### Which of the crystals that contain arsenic has the density we need

We are looking among 9 crystals that contain arsenic for one with a density of 5.927 g/cm³, to within 0.100 g/cm³. Each candidate is calculated separately with PBEsol in the unnamed plane-wave code. The candidates and their known mean atomic mass are listed in the table below.

| candidate | mean atomic mass (u) |
|---|---|
| In7As6P (R3) | 91.73 |
| In2AsP (Pmn2_1) | 83.88 |
| Al2InSbAs2 (P3m1) | 73.40 |
| Zn2SiGeAs4 (I-4) | 66.40 |
| ZnCd3As8 (C222) | 83.50 |
| Mg3Pt3As4 (P-43m) | 95.78 |
| B3SbAsN (P3m1) | 40.52 |
| Al2InAs2P (P3m1) | 58.27 |
| Cr3RuAs4 (P2/m) | 69.59 |

A useful guide for crystals that contain arsenic: in earlier results, a higher mean atomic mass mostly came with a higher density. We choose candidates with this in mind.

Our first calculation is for Zn2SiGeAs4: 5.053 g/cm³.

To bring the value up we choose a higher mean atomic mass: ZnCd3As8 has 83.50 u and gives 5.877 g/cm³.

This is within the tolerance, so the search ends with this crystal after two runs.